# Locating a crystal with a set shear modulus among crystals that contain silicon

This report covers a search among 11 crystals that contain silicon for a shear modulus of 18.3 GPa within 2.0 GPa. Each candidate is calculated separately with SevenNet-l3i5 in SevenNet. For each candidate, the formation energy from earlier calculations is as follows.

```
candidate       structure  formation energy (eV/atom)
Mg14SiPb             Amm2                       0.032
Hf3Si2Ge2SnO16         C2                      -2.576
ZrHf2Si4SnO16        Immm                      -2.651
SiGe2Sn3             P3m1                       0.090
SiGeP2O              P2_1                      -0.589
MgSiAs2            Pna2_1                      -0.317
TaNbSi4              Amm2                      -0.452
CoNi2AuSi4             Pm                      -0.334
VCo3Si4                R3                      -0.536
ZrMo2Si2           I4/mmm                      -0.563
FeSi                P2_13                      -0.555
```

Guiding rule, from earlier results for crystals that contain silicon: the formation energy and the shear modulus mostly move in opposite directions, so a higher formation energy points to a lower shear modulus.

The search begins with Hf3Si2Ge2SnO16, for which the result is 75.1 GPa.

The result is too high. SiGeP2O, with a higher formation energy (-0.589 eV/atom), follows and gives 21.1 GPa.

By a linear estimate the target corresponds to a formation energy of about -0.486 eV/atom. The nearest remaining candidate, TaNbSi4 (-0.452 eV/atom), gives 50.9 GPa.

The result for TaNbSi4 moved away from the target, against the rule of thumb. Formation energy is therefore not the only factor. The search continues. Since the result is above target, SiGe2Sn3 is chosen for its higher formation energy of 0.090 eV/atom. It gives 16.5 GPa.

That matches the target of 18.3 GPa, so this crystal is the one sought. The search is complete after four runs.